Searching crystals that contain oxygen for a given density

Among 13 crystals that contain oxygen, we look for one with a density within 0.20 g/cm³ of 9.20 g/cm³. Calculations with PBE in CP2K 2026.2 are run for one candidate at a time.

The mean atomic mass of every candidate is already known and is listed below.

| candidate | mean atomic mass (u) |
|---|---|
| CoPdO2 (R-3m) | 49 |
| Zr2HfSnO8 (C222) | 51 |
| ZrSnO3 (cubic perovskite) | 52 |
| Al2GeSnO6 (R3) | 34 |
| SiCO4 (P-3m1) | 17 |
| LaTi2TaO8 (I-4m2) | 45 |
| AlPb2BiO6 (Fm-3m) | 75 |
| LuAlGa2O6 (Cm) | 44 |
| YGaO3 (I4/mcm) | 41 |
| CaTiTeO2 (P3m1) | 50 |
| SiGeSnO6 (P2) | 35 |
| CrAl3O6 (R3) | 23 |
| YNbO4 (Imm2) | 41 |

In crystals that contain oxygen, as earlier results show, the density is mostly higher where the mean atomic mass is higher. This points to which candidate to take. For the first candidate, LaTi2TaO8, the calculation gives 5.62 g/cm³. Too low. A higher mean atomic mass should help, so the next candidate is ZrSnO3, with a mean atomic mass of 52 u. It gives 5.84 g/cm³. To bring the value up, we pick a crystal whose mean atomic mass is higher: AlPb2BiO6, at 75 u. The result is 9.21 g/cm³. This crystal meets the target of 9.20 g/cm³ within the tolerance, so it is the one we wanted.